Pressure of WC (P-6m2) as a function of isotropic strain

Question: at which isotropic strain does the pressure of WC (P-6m2) reach -16.0 GPa, within 3.0 GPa? The answer is obtained from PBE calculations in the unnamed code. Calculations are available only at -3.88, -3.67, -0.89, -0.59, -0.52, +1.75, +2.58 and +5.47 %.

An initial calculation at -0.89 % gives 11.0 GPa. It is known that compressing the lattice raises the pressure. As the value so far is too high, the search continued with -0.52 %. The result was 6.2 GPa.

A straight line through the last two results puts the target near +1.191 %. At +1.75 %, the nearest setting available, the value is -18.0 GPa. This meets the target within the tolerance. No further runs were made.